The question here is at which biaxial strain in the (100) plane the mean nearest-neighbour distance of Ba2TiSnO6 (Pmm2) reaches 2.1389 Å, within 0.0010 Å. Calculations with MACE-MPA-0 in MACE answer it. One thing to be aware of is that the setting cannot be varied freely. Runs are possible at -2.4, -1.2, 0, +1.2 and +2.4 % and at no other values.

Starting at 0 %, the value is 2.1540 Å.

The current result is too high, and stretching a crystal usually moves its atoms apart. Putting those two together, the next setting to try was -2.4 %. It gave 2.1384 Å.

This is close enough to the target of 2.1389 Å, and the search ends after two runs.

By interpolation between the runs, the setting for exactly 2.1389 Å is about -2.32 %.